### Picking a crystal by its maximum zone-centre phonon frequency without LO shift from crystals that contain zirconium

I look among 15 crystals that contain zirconium for one with a maximum zone-centre phonon frequency without LO shift of 648 cm⁻¹, within 20 cm⁻¹. Each candidate is calculated separately with PET-OMat-S in UPET. From earlier calculations I already know the volume per atom of every candidate:

\begin{tabular}{lrr}
\hline
candidate & structure & volume per atom (Å³) \\
\hline
ErZrHf2 & Pmm2 & 24.159 \\
ZrNiSi2 & Pmm2 & 15.239 \\
Zr5TaC4 & P3m1 & 15.510 \\
Zr3Si3N8 & R3 & 12.046 \\
ZrZnAl2N4 & Pm & 12.262 \\
ZrHfMo2Si4 & Pmm2 & 16.402 \\
ZrWSi2Ge2 & C2 & 15.882 \\
ZrTiMoN3 & P3m1 & 10.585 \\
ZrWO5 & Pm & 14.388 \\
ZrTiO4 & P-4m2 & 10.869 \\
ZrTaNbVC4 & R3m & 11.140 \\
ZrNiSi2Ge2 & F222 & 15.830 \\
ZrMoSi & Fmmm & 16.550 \\
ZrCo2WO8 & Amm2 & 13.682 \\
ZrTi2TaSi8 & C222 & 14.962 \\
\hline
\end{tabular}

For crystals that contain zirconium, a larger volume per atom has mostly gone with a lower maximum zone-centre phonon frequency without LO shift in earlier results, and this guides my choice.

The first candidate is ZrNiSi2Ge2, and its maximum zone-centre phonon frequency without LO shift comes out as 305 cm⁻¹. The result is below the target. I therefore choose ZrTiO4, with a smaller volume per atom of 10.869 Å³, and get 652 cm⁻¹. It matches the target of 648 cm⁻¹ within the tolerance, so this is the crystal I was looking for.